### Searching over the strain along [0001] under uniaxial stress for a chosen volume per atom of Li3Bi (P6_3/mmc)

The question is at which strain along [0001] under uniaxial stress the volume per atom of Li3Bi (P6_3/mmc) reaches 20.726 Å³, within 0.030 Å³. I answered it with calculations using PET-OMat-S in UPET. Settings other than -2.4, -1.6, -0.8 and 0 % could not be run, so only those values are covered.

I began at 0 % and got 21.230 Å³. Given that stretching a crystal usually gives it more volume and that the result is too high, -1.6 % is next. That run returned 20.892 Å³. The last two results, joined by a straight line, hit the target at roughly -2.39 %. So next is -2.4 %, giving 20.725 Å³. That is within tolerance of the target, so the search stops here.

All runs in one place, in the order they were done:

| strain (%) | volume per atom (Å³) |
|---|---|
| 0 | 21.230 |
| -1.6 | 20.892 |
| -2.4 | 20.725 |